There are 10 crystals that contain scandium to choose from. We want one with a density of 3.89 g/cm³, give or take 0.06 g/cm³. Each candidate is calculated in turn with optB88-vdW in SIESTA. We already know the mean atomic mass of all candidates. Here it is.

| candidate | structure | mean atomic mass (u) |
|---|---|---|
| LaY2ScO6 | Cm | 45.77 |
| Mg2ScCuS4 | I-42m | 35.67 |
| Sc2NbVSi4 | Pm | 43.26 |
| LaScNb2O8 | Cm | 41.47 |
| Sc2TiGeO6 | R3 | 30.64 |
| ScAlO3 | R32 | 23.99 |
| YScAl2O6 | P-3m1 | 28.38 |
| Sc4GeTe7 | P-3m1 | 95.47 |
| Sc2AsPO8 | I-4m2 | 26.98 |
| LuScI2O2 | P4mm | 84.29 |

The choice follows a trend seen in earlier results for crystals that contain scandium. In these crystals, the density mostly rises with the mean atomic mass. A higher mean atomic mass usually means a higher density. The first candidate is LaY2ScO6. Its density comes out at 5.47 g/cm³. The result is above the target. We turn to a crystal with a lower mean atomic mass: ScAlO3, at 23.99 u. Its result is 3.86 g/cm³. This crystal is the one that was sought, and the search stops.